Target: a volume per atom of 8.7 Å³, within 0.8 Å³. Candidates: 8 crystals that contain beryllium. Method: PBEsol in the unnamed plane-wave code, one candidate per run.

Candidates and their known mean atomic masses:

| candidate | structure | mean atomic mass (u) |
|---|---|---|
| BaBe | WC type | 73 |
| CaBe | P4/mmm | 25 |
| Be2C | antifluorite | 10 |
| BeS | P4/nmm | 21 |
| BeBr2 | Ibam | 56 |
| BeTe | rock salt | 68 |
| BePd | CsCl type | 58 |
| CaBe | CsCl type | 25 |

Among crystals that contain beryllium, a higher mean atomic mass has mostly been found together with a larger volume per atom in earlier results. This trend is used to select candidates. For BaBe, the first candidate, the calculated volume per atom is 34.3 Å³. Above target. Next is Be2C, with a lower mean atomic mass (10 u). Result: 6.7 Å³. Fitting a straight line to the last two points, the target corresponds to a mean atomic mass near 15 u. BeS, at 21 u, is the nearest candidate left and yields 16.8 Å³. Search status: closed, no match. Expected mean atomic mass of the wanted crystal: 10 u to 21 u, as inferred from the completed runs and the search rule. Untried candidates in this interval: none. Closest result: Be2C, with 6.7 Å³.